The question is which of 10 crystals that contain magnesium reaches a Debye temperature of 260.6 K within 20.0 K. Calculations with LDA in VASP address one candidate at a time.

For each candidate the mean atomic mass is known in advance:

\begin{tabular}{lrr}
\hline
candidate & structure & mean atomic mass (u) \\
\hline
MgCdGe & half-Heusler & 69.8 \\
Y3Mg2Tl & P-3m1 & 86.6 \\
Mg2HgSeS2 & Cm & 65.4 \\
Mg2CdHg2S5 & I-4m2 & 72.2 \\
Mg2Ge & antifluorite & 40.4 \\
Mg4ZnO5 & Immm & 24.3 \\
MgTl & CsCl type & 114.3 \\
Mg2ZnO3 & P-3m1 & 27.0 \\
MgZn3Se4 & Pm-3m & 67.0 \\
Mg8Si3Ge & Pm-3m & 29.3 \\
\hline
\end{tabular}

Guide for the choice: in earlier results on crystals that contain magnesium, those with a higher mean atomic mass mostly had a lower Debye temperature.

The search begins with Mg2CdHg2S5, which gives 215.7 K.

Below target. MgZn3Se4, whose mean atomic mass is lower at 67.0 u, gives 325.8 K.

Too high. Next is MgCdGe, with the higher mean atomic mass of 69.8 u, giving 248.3 K.

This crystal matches the target of 260.6 K. The search ends after three runs.